Which of 12 crystals of two elements has a density of 6.7 g/cm³, within 0.2 g/cm³? Calculations with PBE+D4 in CP2K, one candidate at a time, can find out.

The mean atomic mass of every candidate is already known and is listed below.

```
candidate	mean atomic mass (u)
AgBr (rock salt)	93.89
AlN (rock salt)	20.49
NaBr (rock salt)	51.45
Al2Cu (I4/mcm)	39.17
SiC (Cm)	20.05
CsAu (CsCl type)	164.94
KF (rock salt)	29.05
CdS (zinc blende)	72.23
GaP (R-3m)	50.35
CuAu2 (P6_3/mmc)	152.50
GaP (NiAs type)	50.35
BiSe3 (P4/mmm)	111.47
```

Among crystals of two elements, a higher mean atomic mass has mostly gone together with a higher density in earlier results, and that pattern guides the search. To begin, CuAu2 is calculated. Its density is 16.2 g/cm³. Above the target, then. Next in line is AlN, chosen for its lower mean atomic mass of 20.49 u, and it gives 4.2 g/cm³. To bring the value up, a crystal with a higher mean atomic mass is chosen: NaBr, at 51.45 u. It gives 3.2 g/cm³. That result for NaBr does not fit the rule of thumb, showing that more than mean atomic mass is at play. More candidates remain to be tried. Since the value is below the target, BiSe3 follows, its mean atomic mass of 111.47 u being higher. It returns 7.2 g/cm³. By a linear estimate from the last two results, the target lies near a mean atomic mass of 103.97 u. The closest remaining candidate is AgBr, at 93.89 u, which yields 6.6 g/cm³. This crystal fits, and the search ends here.